# Tuning the mean nearest-neighbour distance of Mn3GaN (Pm-3m) by biaxial strain in the (001) plane

The question is at which biaxial strain in the (001) plane the mean nearest-neighbour distance of Mn3GaN (Pm-3m) equals 2.0271 Å, to within 0.0030 Å. It is answered by PBEsol calculations carried out in VASP 6.6.1. Runs are available only at the following settings: -3, -1.5, 0 and +1.5 %.

First run: setting -3 %, result 1.9829 Å. The current result is too low. It is known that stretching a crystal usually moves its atoms apart. Accordingly, 0 % is chosen next. Result: 2.0252 Å. The search is terminated: the tolerance is satisfied after two runs.